Which of 10 crystals of space group Fm-3m has a refractive index of 2.417, within 0.040? The refractive index is calculated with PBEsol in VASP, one candidate at a time. Earlier calculations give the band gap of each candidate. The table lists these values.

| candidate | band gap (eV) |
|---|---|
| Cs2NaYF6 | 7.1 |
| Rb2TaNbO6 | 1.7 |
| CaWPb2O6 | 2.3 |
| CsB3H3 | 4.1 |
| KLiTa2O6 | 2.2 |
| Cs2HfI6 | 2.0 |
| Sr2AlSbO6 | 2.2 |
| Cs2KYCl6 | 5.1 |
| Sr2ScTaO6 | 3.1 |
| Ba2BiAsO6 | 1.5 |

Earlier results for crystals of space group Fm-3m show that those with a larger band gap mostly have a lower refractive index. This guides the choice of candidate.

1. Cs2HfI6 is calculated first. It gives 2.123.
2. Since the result is too low, Ba2BiAsO6 comes next. Its band gap of 1.5 eV is smaller. The calculation gives 2.421.

This crystal meets the target of 2.417. No more candidates need testing.